The question is at which biaxial strain in the (100) plane the volume per atom of SrRu2PbO6 (I-42m) reaches 12.737 Å³, within 0.020 Å³. Calculations with PBE in VASP answer it. Calculations can be performed at 0, +0.8, +1.6 and +2.4 % and at no other setting.

A first run at 0 % gives 12.527 Å³. Status: the value is too low. Known relation: stretching a crystal usually gives it more volume. Next setting: +1.6 %. Result: 12.729 Å³. The setting +1.6 % gives 12.729 Å³. The target is met after two runs.